The search looks among 11 crystals of four elements for one with a band gap of 4.37 eV, within 0.10 eV. Candidates are calculated one by one with r2SCAN in VASP. Below is the mean nearest-neighbour distance of each candidate, taken from earlier calculations.

```json
[
  {"candidate": "LaAgSeO", "structure": "P3m1", "mean nearest-neighbour distance (Å)": 2.47},
  {"candidate": "Nb3VCN3", "structure": "Pmm2", "mean nearest-neighbour distance (Å)": 2.13},
  {"candidate": "ScAlGa2N4", "structure": "P3m1", "mean nearest-neighbour distance (Å)": 1.95},
  {"candidate": "Nb4TlO5F", "structure": "P4/mmm", "mean nearest-neighbour distance (Å)": 2.18},
  {"candidate": "La2MgBiO6", "structure": "R-3", "mean nearest-neighbour distance (Å)": 2.15},
  {"candidate": "Zr5HfSi2O16", "structure": "I-4m2", "mean nearest-neighbour distance (Å)": 1.90},
  {"candidate": "In2CoAg3O6", "structure": "C2/m", "mean nearest-neighbour distance (Å)": 2.01},
  {"candidate": "Be2GeSnP4", "structure": "I-4", "mean nearest-neighbour distance (Å)": 2.24},
  {"candidate": "Hg4PbSe2S3", "structure": "I4mm", "mean nearest-neighbour distance (Å)": 2.68},
  {"candidate": "MgCdGe2O4", "structure": "P4mm", "mean nearest-neighbour distance (Å)": 2.03},
  {"candidate": "ZnCdPb2As4", "structure": "I-4", "mean nearest-neighbour distance (Å)": 2.56}
]
```

Among crystals of four elements, a larger mean nearest-neighbour distance has mostly gone with a smaller band gap in earlier results. The search uses this to pick the next candidate.

1. The search starts with MgCdGe2O4, which gives 0.58 eV.
2. Too low, so the search moves to a smaller mean nearest-neighbour distance. Zr5HfSi2O16, with 1.90 Å, gives 4.34 eV.

The crystal matches the target of 4.37 eV. The search ends after two runs.